To find which of 10 crystals that contain silicon reaches a bulk modulus of 223.67 GPa within 7.00 GPa, the candidates are calculated in turn with PBEsol in VASP. The table below lists the volume per atom of each candidate, taken from earlier calculations.

| candidate | volume per atom (Å³) |
|---|---|
| ZnNi2Si (Heusler) | 11.12 |
| NiRuSi4 (P4/mmm) | 13.87 |
| Mg4SiGe (P4/mmm) | 21.25 |
| Al3Ru4Si (Im-3m) | 12.87 |
| Be2SiSnSb2As2 (P1) | 23.00 |
| Si2As2O (Cmc2_1) | 19.75 |
| SiC (P6_3mc) | 10.35 |
| HfSi2GeO8 (Cmm2) | 9.35 |
| Si7Ge (R3m) | 20.36 |
| ThHfSi2O8 (I-4m2) | 12.02 |

For crystals that contain silicon, earlier results indicate that the bulk modulus is mostly lower where the volume per atom is larger. The search uses this to decide which candidate to try.

1. The first crystal to be calculated is ThHfSi2O8, and the result is 196.86 GPa.
2. The result is below the target. The search therefore moves to a crystal with a smaller volume per atom, SiC (10.35 Å³), which gives 221.72 GPa.

That meets the target of 223.67 GPa within the tolerance, and the search stops after two runs.